Among 13 crystals that contain nitrogen, we search for one with a density of 7.99 g/cm³, within 0.09 g/cm³, calculating each candidate in turn with PBE+D3(BJ) in Quantum ESPRESSO. The search can draw on the mean atomic mass, known for all candidates and listed below.

```
candidate,mean atomic mass (u)
Al2PN (R-3m),24.7
GaB3P2N2 (P3m1),24.0
AgS2N (Imm2),46.5
InB3P2N2 (Imm2),29.7
Au4C2N3F3 (P-62m),75.9
Al3B3SbP2N3 (P-62m),28.3
Ag4C2N3F3 (P-62m),46.2
Ga2B4AsN5 (P3m1),27.3
Al2PN (P3m1),24.7
BaSiN2 (P3m1),48.4
B4AsN3 (P-6m2),20.0
InB3P2N2 (P2_1/m),29.7
Al2GaInN4 (Pm),36.8
```

The search draws on a trend in earlier results for crystals that contain nitrogen. Those with a higher mean atomic mass mostly show a higher density.

The search starts with GaB3P2N2. Its density is 3.53 g/cm³.

That is too low, so we pick a crystal with a higher mean atomic mass: Au4C2N3F3, with 75.9 u. It gives 7.99 g/cm³.

The result for Au4C2N3F3, 7.99 g/cm³, meets the target, and the search ends after two runs.